# Searching crystals of space group P1 that contain nitrogen for a target band gap

Which of these 14 crystals of space group P1 that contain nitrogen has a band gap of 1.88 eV, within 0.10 eV? We find out by running PBE in VASP on one candidate at a time.

Here is the mean atomic mass for all the candidates, known before we begin:

```
candidate,mean atomic mass (u)
Mg4Hf2SiSnN8,44.6
YGa9In2N12,46.4
SiGe3Sn4N8,52.1
Al3GaIn2N6,38.7
Al3GaIn2P2N4,41.5
Mg2Zn2Si4P5N3,30.5
Si2GePbN4O2,42.4
Y2Ga9InN12,45.3
Mg3ZnSi2Ge2N8,28.2
Ta3Nb3P2N4,78.3
In6Sb2As2PN,93.9
Y2Al2GaInN6,41.7
MgZn3Ge2Sn2N8,44.7
ZrSi2GeN4O2,30.8
```

We lean on a trend from earlier results. In crystals of space group P1 that contain nitrogen, the ones with a higher mean atomic mass mostly show a smaller band gap, and that tells us where to look.

1. We try Y2Ga9InN12 first and find 1.28 eV.
2. The result is below the target, so we go for a lower mean atomic mass. With ZrSi2GeN4O2, at 30.8 u, we get 3.21 eV.
3. A straight line through the last two results puts the target at a mean atomic mass of about 40.8 u. Of the crystals left, Al3GaIn2P2N4 comes nearest, at 41.5 u, and gives 1.38 eV.
4. If we draw a straight line through the last two points, the target sits near a mean atomic mass of 38.6 u. The closest remaining candidate is Al3GaIn2N6, at 38.7 u, and it gives 1.87 eV.

This crystal meets 1.88 eV, and we need to look no further.